This search examines 13 crystals that contain nickel for a Debye temperature of 329.78 K, with a tolerance of 10.00 K. Each candidate is calculated individually with MACE-MPA-0, using MACE.

For all candidates, the mean atomic mass is available in advance, as shown below.

\begin{tabular}{lrr}
\hline
candidate & structure & mean atomic mass (u) \\
\hline
GaCd2Ni3 & P4/mmm & 78.44 \\
CoNi2Ru & P3m1 & 69.35 \\
CoNi2Pt & C2/m & 92.85 \\
Ni2CuSn & Pmm2 & 74.91 \\
Ni6Cu2AuSn3 & Immm & 86.03 \\
CoNiPt & P3m1 & 104.24 \\
AlNiCu2 & R-3m & 53.19 \\
CrFeNi2 & Pmmm & 56.31 \\
Ni2Ir3RuSi3 & P3m1 & 97.71 \\
Al8CoNi4Cu & P2/m & 40.94 \\
Co3Ni3N2 & P321 & 47.61 \\
NiPd3Pt2SiGe2 & Pm & 104.61 \\
TiNiSiGe & Pmn2\_1 & 51.82 \\
\hline
\end{tabular}

The choice of candidates is guided by earlier results for crystals that contain nickel, in which a higher mean atomic mass mostly accompanies a lower Debye temperature. NiPd3Pt2SiGe2 is calculated first. Its Debye temperature is 249.35 K. As the result falls short of the target, the next candidate should have a lower mean atomic mass. Ni6Cu2AuSn3, at 86.03 u, is chosen and yields 248.43 K. The result for Ni6Cu2AuSn3 moved away from the target, contrary to the rule of thumb. The mean atomic mass is evidently not the only factor, and the search continues. Since the result is too low, the search moves to a lower mean atomic mass. The candidate CoNi2Ru, whose mean atomic mass is 69.35 u, gives 472.70 K. A straight line through the last two results puts the target at a mean atomic mass of about 79.98 u. Of the remaining candidates, GaCd2Ni3 comes closest, at 78.44 u, and gives 288.72 K. The last two results, joined by a straight line, point to a mean atomic mass of about 76.41 u. Calculation for the nearest remaining candidate, Ni2CuSn with 74.91 u, returns 323.37 K. Accordingly, this is the crystal sought, and the search is concluded.